Among 10 crystals that contain aluminium, one is sought whose effective hole mass equals 0.113 mₑ to within 0.010 mₑ. Calculations with LDA in CP2K are made for a single candidate at a time.

The candidates and their band gap, as obtained in earlier calculations, are tabulated below.

| candidate | structure | band gap (eV) |
|---|---|---|
| Sc2AlGaS6 | R3 | 1.36 |
| CaMgAlAgS4 | I-4 | 2.05 |
| AlIn3N4 | Pc | 0.54 |
| Al4Bi2SbAs | P-42m | 0.57 |
| Al5BPN5 | P3m1 | 1.56 |
| Al4SbAs3 | Cm | 1.09 |
| Al2Ag2Se3S | C2 | 1.29 |
| AlGa2SbAs2 | Imm2 | 0.48 |
| MgAlGaSe4 | I-4 | 2.13 |
| YAlN2 | C2/m | 0.67 |

Among crystals that contain aluminium, a larger band gap has mostly gone with a larger effective hole mass in earlier results. This trend is used to choose which candidate to try.

1. Starting with AlGa2SbAs2 gives an effective hole mass of 0.095 mₑ.
2. This is too low, so a crystal with a larger band gap comes next: Al4Bi2SbAs, whose band gap is 0.57 eV. It gives 0.109 mₑ.

The result is within tolerance of the target, which identifies this as the crystal sought.